**Searching crystals that contain arsenic for a chosen density**

Which of 13 crystals that contain arsenic has a density of 3.841 g/cm³, within 0.090 g/cm³? We calculate the density of one candidate at a time with PBEsol in ABINIT. We already know the mean atomic mass for all candidates. Here are the values.

```
candidate	mean atomic mass (u)
NaZnAs (P4/nmm)	54.4
GaIn2Sb2As (P3m1)	103.0
Al2GaAsP2 (P3m1)	43.4
Al3BAs4 (R3m)	48.9
TaAs (WC type)	127.9
Al4AsN3 (P-43m)	28.1
AlGa2As2N (Imm2)	55.0
GaSb2AsP2 (I-4m2)	75.0
Al4SbAs3 (I-42m)	56.8
ScGaAs2 (R-3m)	66.1
Al2AsP (P-4m2)	40.0
Al6SbAs4P (P3m1)	51.2
AlGa2Sb2As (P3m1)	80.8
```

Among crystals that contain arsenic, a higher mean atomic mass mostly goes with a higher density, according to earlier results. The search uses this to pick its next candidate.

1. The first candidate is AlGa2Sb2As, and its density comes out at 5.043 g/cm³.
2. Too high. We turn to GaSb2AsP2, whose mean atomic mass is lower at 75.0 u, and obtain 4.879 g/cm³.
3. To bring the value down, we try Al4SbAs3, with a mean atomic mass of 56.8 u, which is lower. It returns 3.876 g/cm³.

This is the crystal the search is after, found after three runs.